The aim is to identify which of 15 crystals of space group Amm2 has a density of 9.30 g/cm³, within 0.30 g/cm³. The density is calculated for one candidate at a time, using PBE in the unnamed plane-wave code. The known values of mean atomic mass for the candidates are given below.

```
candidate  mean atomic mass (u)
Al3WB2                    47.73
SnBi2O5                   77.08
Al3InAs4                  61.93
ScAl3                     31.48
Hf4Cl3                   117.19
FePt                     125.46
PbTeS4                    77.17
KYMg6                     34.23
Al6W                      49.39
Mg6TiW                    47.19
CdHg3Se4                 128.76
Al3Si2I                   44.00
SiGeS3                    39.38
Al2P3                     29.38
In3Sb2As                 110.48
```

In earlier results for crystals of space group Amm2, those with a higher mean atomic mass have mostly shown a higher density. The search makes use of this relation when selecting candidates.

1. The first calculation is carried out for FePt and yields a density of 14.90 g/cm³.
2. As the result is too high, a candidate with a lower mean atomic mass is taken next. For Al3InAs4 (61.93 u), the calculation gives 4.13 g/cm³.
3. This is too low, so a crystal with a higher mean atomic mass is chosen next: Hf4Cl3, with a mean atomic mass of 117.19 u. It gives 9.12 g/cm³.

This is the crystal that was sought, and the search concludes here.